The task is to find which of 11 crystals that contain zinc has a band gap of 1.664 eV, to within 0.070 eV. The band gap is calculated for one candidate at a time with LDA in GPAW 26.7.0. For guidance, the mean atomic mass of each candidate, already known, is tabulated below.

\begin{tabular}{lrr}
\hline
candidate & structure & mean atomic mass (u) \\
\hline
MgZnCd4SeS5 & Pm & 64.88 \\
Mg3ZnCd4S8 & Pm & 52.78 \\
HfZn & CsCl type & 121.94 \\
Zn2Pb & antifluorite & 112.65 \\
MgZn2Se3 & I-4m2 & 65.33 \\
MgZnO2 & Cmmm & 30.42 \\
LiZnAuSn & F-43m & 97.00 \\
ZnAg3 & Cu3Au type & 97.25 \\
ZnAlCuSe3 & Cm & 65.47 \\
Zn2TeSe & R-3m & 84.33 \\
Zn2CdTe2Se & I-4m2 & 96.22 \\
\hline
\end{tabular}

Earlier results for crystals that contain zinc show that those with a higher mean atomic mass mostly have a smaller band gap. This guides the choice of candidates. The first candidate is HfZn, with a band gap of 0.000 eV. Next comes MgZnCd4SeS5, chosen for its lower mean atomic mass of 64.88 u because the last result was too low, and it yields 1.217 eV. The straight line through the two latest results meets the target at a mean atomic mass of about 43.92 u. Among the remaining crystals Mg3ZnCd4S8, with 52.78 u, is closest, and its result is 1.687 eV. The result lies within tolerance of the target of 1.664 eV, so the search closes with this crystal.